Using UPET 0.3.1 with PET-OMat-S+D3(BJ), candidates among 10 crystals that contain nitrogen are calculated one by one until one has an elastic constant C33 of 165.19 GPa, within 10.00 GPa.

Earlier calculations give the volume per atom of each candidate:

| candidate | volume per atom (Å³) |
|---|---|
| Zr2BrN2Cl (R3m) | 17.8 |
| Sc2Al3InN6 (P31m) | 12.5 |
| ScInN2 (P-4m2) | 15.0 |
| HfSi5N8 (I-4) | 10.5 |
| Cs2Cd3SeN2 (P6/mmm) | 36.1 |
| Sc2Ga3InN6 (P3m1) | 10.6 |
| GaN (wurtzite) | 11.5 |
| ZrSi5N8 (I-4) | 10.5 |
| ZnSiN2 (R3m) | 10.5 |
| Hg2BrN (R3m) | 24.1 |

Guide for the choice: in earlier results for crystals that contain nitrogen, a larger volume per atom mostly comes with a lower elastic constant C33.

Starting with ZnSiN2, the elastic constant C33 comes out at 365.94 GPa.

To bring the value down, Hg2BrN is chosen (volume per atom 24.1 Å³, larger). Result: 56.87 GPa.

By a straight-line estimate the target lies at a volume per atom of about 19.3 Å³. Next is Zr2BrN2Cl (17.8 Å³), the closest left: 40.82 GPa.

The result for Zr2BrN2Cl moved away from the target, against the rule of thumb. So the volume per atom is not all that counts. To bring the value up, Sc2Ga3InN6 is chosen (volume per atom 10.6 Å³, smaller). Result: 415.11 GPa.

Linear estimate: target at a volume per atom near 15.4 Å³. Of the remaining candidates, ScInN2 at 15.0 Å³ comes closest. Result: 167.33 GPa.

Close enough to 165.19 GPa, so this crystal is the answer. Stopped after five runs.